The aim of this search is to identify, among 14 single layers, one whose electron affinity equals 4.2 eV to within 0.1 eV. Each candidate was calculated individually with GPAW 26.7.0 at the PBE level. Prior to these calculations, the geometries were optimised with r2SCAN.

The following table lists, for each candidate, the band gap established in earlier calculations.

```
candidate,band gap (eV)
VReTe4,0.617
CrPS4,0.882
Cr2AsPS8,0.405
Mg2ZnCl6,5.053
ZrSn2Se6,0.265
CaMg4ZnCl12,5.038
TiSn3S8,0.503
InTe,1.460
Al4Se3S,1.953
ZrSn3S8,0.714
WMoSeS3,1.646
VReSe4,0.985
CrAsS4,0.323
CaMg2Cl6,5.607
```

Among single layers, a larger band gap has in earlier results mostly gone with a smaller electron affinity. The selection of candidates was guided accordingly.

Starting with CaMg2Cl6, the calculated electron affinity is 2.8 eV. Since the result is too low, a candidate with a smaller band gap was selected, namely Al4Se3S (1.953 eV), which gives 3.9 eV. A straight line through the last two results puts the target at a band gap of about 0.956 eV. Of the remaining candidates, VReSe4 comes closest (0.985 eV), and it gives 4.2 eV. This crystal meets the requirement, and no further candidates were examined.